We have 9 selenium-doped crystals. We want one with a change in volume per atom of 2.22 %, give or take 0.20 %. Each candidate is calculated in turn, using BEEF-vdW in VASP. Before we start, here is the distance to the site's neighbours of each candidate, taken from earlier calculations.

| candidate | crystal structure | defect | mean distance to neighbours (Å) |
|---|---|---|---|
| Zr3Te2 | I4/mmm | Se-doped, cell of 25 atoms | 2.7982 |
| PdTe | NiAs type | Se-doped, cell of 32 atoms | 2.8007 |
| ZnO | wurtzite | Se-doped, cell of 36 atoms | 2.2929 |
| MgO | rock salt | Se-doped, cell of 54 atoms | 2.3209 |
| Hf3Te2 | I4/mmm | Se-doped, cell of 25 atoms | 2.7880 |
| GaIn4SbP4 | R3m | Se-doped, cell of 30 atoms | 2.7458 |
| Si3N4 | P6_3/m | Se-doped, cell of 28 atoms | 1.9821 |
| MgAl2O4 | Cmcm | Se-doped, cell of 70 atoms | 2.2872 |
| Ba3SiO5 | I4/mcm | Se-doped, cell of 36 atoms | 2.2534 |

Among selenium-doped crystals, a larger distance to the site's neighbours mostly goes with a smaller change in volume per atom. This guides our choice. We start with Se-doped Si3N4. The result is 3.07 %. Too high, so the next pick has a larger distance to the site's neighbours. That is Se-doped Ba3SiO5, at 2.2534 Å, and it comes out at 6.07 %. This is a setback. Se-doped Ba3SiO5 took us away from the target, against the rule of thumb. The distance to the site's neighbours alone does not decide the result. We go on. Since the value exceeds the target, the next candidate should have a larger distance to the site's neighbours. This is Se-doped GaIn4SbP4, at 2.7458 Å, which yields 2.10 %. This crystal meets the target, 2.22 %, and we stop after three runs.